## Finding the biaxial strain in its plane that gives PtSeS (single layer) a chosen film height

We want the biaxial strain in its plane that brings the film height of PtSeS (single layer) to 2.55 Å, to within 0.01 Å. Calculations with PBE in GPAW 26.7.0 are used to find it. Only the settings 0, +1, +2 and +3 % can be used for runs.

The search begins with a run at 0 %, which gives 2.64 Å.

With the first result too high and the first setting already at the edge of the range, there is only one direction left to search. Running +2 % next gives 2.55 Å. With that, the target is reached within the tolerance and the workflow stops.